Target transverse speed of sound in crystals of space group R-3m

Among 10 crystals of space group R-3m, the target is a transverse speed of sound of 6.56 km/s to within 0.10 km/s. Calculations use PBE in GPAW and treat one candidate at a time. The following table gives the known mean atomic mass of every candidate.

```
candidate  mean atomic mass (u)
AuPt                        196
NaYS2                        44
ZrTaB2                       73
Ti2MoB6                      29
BaPbF4                       70
RbKSn2O3                     59
ZrHf                        135
SnPbTe2                     145
K2HCl                        29
NbMo2B6                      39
```

For crystals of space group R-3m, earlier results indicate that the transverse speed of sound is mostly lower where the mean atomic mass is higher. The choice of candidates follows this trend. The first candidate is AuPt, with a transverse speed of sound of 1.52 km/s. The result falls short of the target. Moving to a lower mean atomic mass, we take Ti2MoB6 (29 u), which gives 6.52 km/s. With this result the crystal in question is found, after two runs.